Our question is which of 15 crystals of four elements has a maximum zone-centre phonon frequency without LO shift of 316.8 cm⁻¹, allowing a tolerance of 20.0 cm⁻¹. We calculate the maximum zone-centre phonon frequency without LO shift with PBE in the unnamed code, one candidate after another.

The table below lists the bulk modulus of all candidates, taken from calculations done earlier.

```
candidate   structure  bulk modulus (GPa)
Hf2Si2PBr        P4mm               80.15
Ba2SrZr3O9     P4/mmm              150.55
GaInBAs3         P3m1               64.56
Al5Sb2As2P         Cm               61.22
Zn3HgSe2S2       P3m1               56.24
HfSi4GeN8          Pm              192.57
MgScTlAg        F-43m               63.75
Ba2ZrTiO6        Amm2              122.94
Y2ScBN4        I4/mmm              134.41
CsKPdBr4         Pmmm                9.11
Ca4NbPS8         C2/m               54.25
Al4SbAs2P        Amm2               64.06
Al2Ga3As4P        R3m               66.17
Li2TaAsO6          R3              149.95
TiAg2MoO6      P4/mmm              177.57
```

For crystals of four elements, earlier results suggest that a higher bulk modulus usually goes together with a higher maximum zone-centre phonon frequency without LO shift. This gives us a useful hint about which candidate to try next. For Al5Sb2As2P, the first candidate, the result is 398.0 cm⁻¹. Since the result is too high, the next candidate should have a lower bulk modulus. Zn3HgSe2S2, at 56.24 GPa, gives 300.8 cm⁻¹. So this is the crystal we were looking for, with a result close enough to 316.8 cm⁻¹. The search took two runs.